Among 10 films with (100) faces, the aim is an ionisation energy of 5.002 eV (tolerance 0.200 eV). Candidates are calculated one by one using LDA in GPAW. The crystal structures were relaxed beforehand with r2SCAN.

Earlier calculations give the band gap of each candidate:

```
candidate     crystal structure             film  band gap (eV)
SiGe2(100)                 C2/m  5.9 Å, H-capped           1.52
CdHg4S5(100)               Imm2            8.3 Å           0.82
Cd2TeSe(100)             P4/nmm            4.2 Å           0.63
Bi2O3(100)               P2_1/c           10.8 Å           2.36
HfSnO4(100)                Cmmm            6.8 Å           1.77
BSbO4(100)                  I-4            7.2 Å           2.64
BaCdAsF(100)             P4/nmm            8.8 Å           0.81
SiGeO4(100)                P2_1            4.3 Å           4.22
SiO2(100)                C222_1            4.3 Å           6.03
Si4SnC(100)                Imm2            3.6 Å           1.02
```

Guided by earlier results for films with (100) faces, in which the ionisation energy is mostly higher where the band gap is larger, the search proceeds accordingly.

Starting with SiO2(100), we obtain an ionisation energy of 8.373 eV. Too high: the next candidate needs a smaller band gap. BSbO4(100), at 2.64 eV, yields 6.750 eV. To lower the result, the search moves to a smaller band gap with Si4SnC(100) (1.02 eV), which gives 5.056 eV. With the target of 5.002 eV met, this crystal is the one sought, found after three runs.